The aim is to find the pressure at which the mean nearest-neighbour distance of AlIn2Sb2As (P3m1) reaches 2.58 Å, to within 0.01 Å. This is answered with PBEsol calculations in VASP 6.6.1. The set of permitted settings is limited to 0, 2, 4 and 6 GPa, and any run must use one of these.

A first calculation at 0 GPa returns 2.64 Å. It is known that pressure usually brings the atoms closer together. With the present value too high, the search therefore moves to 4 GPa, which returns 2.58 Å. This is within tolerance of the target, so the search ends here.